Minimum optical phonon frequency as a selection criterion for crystals that contain manganese

Problem: from 10 crystals that contain manganese, find a crystal with a minimum optical phonon frequency of 128 cm⁻¹ (tolerance 3 cm⁻¹). The minimum optical phonon frequency is computed with SevenNet-0 in SevenNet for one candidate at a time. Earlier calculations give the following values of bulk modulus for the candidates.

```
candidate            bulk modulus (GPa)
Mn3Al6NiCu2 (P2/m)                108.9
ErMn2AlAs (I4mm)                   86.5
MnCoNi6 (P4/mmm)                  183.7
MnFeCo3Ni3 (R-3m)                 128.5
La2Ti3MnO10 (I-4m2)               131.1
LuMnCoSi2 (I-4m2)                 145.6
MnNi3 (Cu3Au type)                181.0
MnHI (P6_3/mmc)                    24.1
MnInNiRh (Pmmm)                   143.4
ScMnNi2P2 (Pmn2_1)                142.9
```

Among crystals that contain manganese, earlier results show a common trend: the higher the bulk modulus, the higher the minimum optical phonon frequency, in most cases. This trend directs the search. First, Mn3Al6NiCu2 is calculated, with a minimum optical phonon frequency of 64 cm⁻¹. The last value is too low. Choosing a higher bulk modulus leads to MnNi3, with a bulk modulus of 181.0 GPa, which gives 191 cm⁻¹. A straight line through the last two results puts the target at a bulk modulus of about 145.2 GPa. Of the remaining candidates, LuMnCoSi2 comes nearest (145.6 GPa) and gives 127 cm⁻¹. With a result this close to 128 cm⁻¹, this crystal is the one looked for, and the search is complete.